Using PBEsol in VASP 6.6.1, the band gap of Ba2Bi2Se3O2 (C2/m) is calculated at several values of the strain along [010] under uniaxial stress until it comes to 1.31 eV, within 0.01 eV. The available settings are -1.5, -0.75, 0, +0.75 and +1.5 %. Runs at other values are not possible.

We start at +0.75 % and obtain 1.20 eV.

The value is below the target. With a single point the direction is not yet known, so we try +1.5 % next and get 1.13 eV.

A straight line through the last two runs reaches the target at about −0.43 %. The nearest available setting is −0.75 %, which gives 1.31 eV.

With this, the target 1.31 eV is met within the tolerance. The search is complete.